## Finding a crystal with a given minimum direct gap among crystals of 5 elements

Among 9 crystals of 5 elements, we looked for a minimum direct gap of 0.5 eV, within 0.1 eV. The minimum direct gap was computed with PBEsol in VASP for one candidate at a time. The candidates and their volume per atom, taken from earlier calculations, are given below.

\begin{tabular}{lr}
\hline
candidate & volume per atom (Å³) \\
\hline
Rb2SrSnIBr5 (Pmmm) & 41.273 \\
CaCdCu4Sn2S8 (P-42m) & 21.249 \\
Rb2CdSeSO6 (R-3m) & 16.432 \\
Al2Ga4SbAs4P (C2) & 23.227 \\
NaLiAsPN4 (I-4) & 10.925 \\
AlGaCu2Se2S2 (C2) & 19.737 \\
Sr2Cu2SeSF2 (P4mm) & 16.996 \\
RbCdH2I3O (Cc) & 29.843 \\
SrMgHfPbO6 (Pmm2) & 14.541 \\
\hline
\end{tabular}

The choice of candidates followed a trend from earlier results for crystals of 5 elements. In these, the minimum direct gap mostly falls as the volume per atom rises.

The first candidate is SrMgHfPbO6. Its minimum direct gap is 1.9 eV. The result exceeds the target. Al2Ga4SbAs4P, with its larger volume per atom of 23.227 Å³, gives 0.6 eV. It is therefore the crystal we were looking for. The search took two runs.